The aim is to find, among 12 crystals with the antifluorite structure, one with an elastic constant C11 of 66.1 GPa, give or take 9.0 GPa. Candidates are calculated one by one with PBEsol in VASP. For every candidate, earlier calculations provide the mean nearest-neighbour distance, listed below.

| candidate | mean nearest-neighbour distance (Å) |
|---|---|
| Al2Ni | 2.44 |
| Ca2Si | 3.07 |
| V2Ni | 2.39 |
| Fe2Ni | 2.34 |
| Ir2P | 2.40 |
| Rh2Sb | 2.58 |
| Zn2C | 2.22 |
| Zn2Au | 2.59 |
| In2Si | 2.88 |
| Hf2Co | 2.64 |
| Ga2Pt | 2.56 |
| Al2Cu | 2.48 |

For crystals with the antifluorite structure, earlier data suggest the mean nearest-neighbour distance and the elastic constant C11 mostly move in opposite directions: a larger mean nearest-neighbour distance usually means a lower elastic constant C11. This steers the search.

The search opens with Zn2Au, and the result is 94.6 GPa.

Too high, so the next pick has a larger mean nearest-neighbour distance. That is In2Si, at 2.88 Å, and it comes out at 62.5 GPa.

After two runs, the answer is In2Si, whose result of 62.5 GPa meets the target of 66.1 GPa.